Our question is at what strain along [100] under uniaxial stress the mean nearest-neighbour distance of AlMo (Cmmm) reaches 2.697 Å, allowing a tolerance of 0.001 Å. To answer it, we run calculations with PBEsol in CP2K. Only 0, +1.5, +3 and +4.5 % are available as settings for the runs, and any answer must be chosen from among them.

To get started, we calculate at +1.5 % and obtain 2.689 Å.

Since the result so far is too low and since stretching a crystal usually moves its atoms apart, the sensible next step is +3 %. Running it gives 2.697 Å. This is close enough to 2.697 Å to count as a match, so no further runs are needed. In total we made two runs.